At which share of Ga replaced by Gd does the formation energy of Ga2O3 (C2/m) come to −2.6113 eV/atom, within 0.0800 eV/atom? We answer this with calculations using HSE06 in the unnamed code. Only the settings 0, 25, 50, 75 and 100 % were available for the calculations.

We start at 0 %, which gives −1.9578 eV/atom.

Our first run used the outermost setting there is, and the value it gave is too high. That leaves just one side to explore, so we move on to 50 %, which yields −2.5945 eV/atom.

The result is within the tolerance, so the search is complete after two runs in total.